## Searching crystals that contain manganese for a crystal with a chosen minimum optical phonon frequency

Calculations with PET-OMat-S in UPET, one candidate at a time, are used to find which of 16 crystals that contain manganese has a minimum optical phonon frequency of 42.05 cm⁻¹, allowing 5.00 cm⁻¹. The table below gathers the bulk modulus of each candidate, taken from earlier calculations.

| candidate | structure | bulk modulus (GPa) |
|---|---|---|
| MnCdS2 | Cm | 56.3 |
| SrScMnFeO6 | R3 | 143.3 |
| Mn2NiPd | P4/mmm | 131.6 |
| Mn2ZnAl | P4/mmm | 103.0 |
| MnCo2Ni4Ru | Pmm2 | 172.7 |
| MnCrBiP | P3m1 | 62.9 |
| MnHgS2 | P-4m2 | 54.4 |
| CaMn3Te4 | P-3m1 | 37.3 |
| Mn2Fe2Ni | I4mm | 124.9 |
| MnGa4Ir3 | Im-3m | 166.4 |
| VMnB8 | P2/m | 248.1 |
| MnNi3Pt2 | P4/mmm | 184.9 |
| Ta3Mn3Sb2 | Pmm2 | 101.7 |
| Mn2GaRh | P4/mmm | 139.0 |
| MnFe6 | C2/m | 150.7 |
| Mn3FeCo12 | P4/mmm | 150.0 |

Earlier results for crystals that contain manganese offer a useful guide: among them, a higher bulk modulus mostly goes with a higher minimum optical phonon frequency. That pattern shapes the choice of which candidate to try.

The calculation begins with Mn3FeCo12 and returns 110.30 cm⁻¹. That is too high, so the next candidate should have a lower bulk modulus: MnCdS2, with 56.3 GPa. It gives 41.23 cm⁻¹. This result is close enough to the target of 42.05 cm⁻¹, which makes this crystal the one sought.